A wanted bulk modulus and where to find it among crystals of space group R-3m

Using PET-OMat-S in UPET, we calculate the bulk modulus of 12 crystals of space group R-3m one at a time until we find one that reaches 36.65 GPa within 9.00 GPa. Each candidate's volume per atom is already available from earlier calculations, and the table below sets these values out.

| candidate | volume per atom (Å³) |
|---|---|
| TaW6Mo | 16.33 |
| In2Ni3 | 15.49 |
| TiPbN2 | 13.28 |
| La4Se3 | 31.16 |
| Ni3Pd | 12.09 |
| Sc2AlAg5 | 18.35 |
| Sb | 32.02 |
| MnMo3 | 14.53 |
| MnIn2FeCu4 | 14.62 |
| Ac4CuHgGe2 | 29.93 |
| TiCr4C5 | 8.77 |
| Li3PdRu3O8 | 10.38 |

Earlier results for crystals of space group R-3m show that those with a larger volume per atom mostly have a lower bulk modulus, and this guides our choice among the candidates. For the first candidate, TiPbN2, the bulk modulus comes to 147.88 GPa. This is too high, so a crystal with a larger volume per atom is chosen next: Sc2AlAg5, with a volume per atom of 18.35 Å³. It gives 88.74 GPa. As the last result is too high, we pick Ac4CuHgGe2, whose volume per atom of 29.93 Å³ is larger, and find 48.66 GPa. Since the result is too high, La4Se3 comes next. Its volume per atom of 31.16 Å³ is larger. The calculation gives 48.52 GPa. Since the result is too high, Sb comes next. Its volume per atom of 32.02 Å³ is larger. The calculation gives 38.69 GPa. Since this is within the tolerance of the target, this crystal is the one we were looking for.